Among 12 crystals that contain manganese, the one with a mean nearest-neighbour distance of 2.0938 Å, within 0.0200 Å, is sought. Candidates are calculated one after another with LDA, using GPAW. The table below lists each candidate together with its mean atomic mass, which is already known.

```
candidate   structure  mean atomic mass (u)
MnAlPd2       Heusler                  73.7
MnAlCu2       Heusler                  52.3
MnSi            P2_13                  41.5
MnZn3      Cu3Au type                  62.8
Mn2AuPd       Heusler                 103.3
Mn3GaC          Pm-3m                  49.3
MnSe            I-4m2                  67.0
MnCrGe2       Heusler                  63.0
MnFe3Co2        P-3m1                  56.7
MnZnO2          P-6m2                  38.1
MnRh        CsCl type                  78.9
MnFe3B2          Fmm2                  40.7
```

Among crystals that contain manganese, earlier calculations indicate that those with a higher mean atomic mass generally also have a larger mean nearest-neighbour distance, and the selection was made on this basis. The first calculation, for Mn2AuPd, yields a mean nearest-neighbour distance of 2.6661 Å. The value exceeds the target. The next candidate therefore has a lower mean atomic mass: MnFe3Co2, at 56.7 u, which gives 2.3833 Å. The result lies above the target, so MnFe3B2, whose mean atomic mass is lower at 40.7 u, is calculated next. It yields 2.0798 Å. This crystal is therefore the one sought.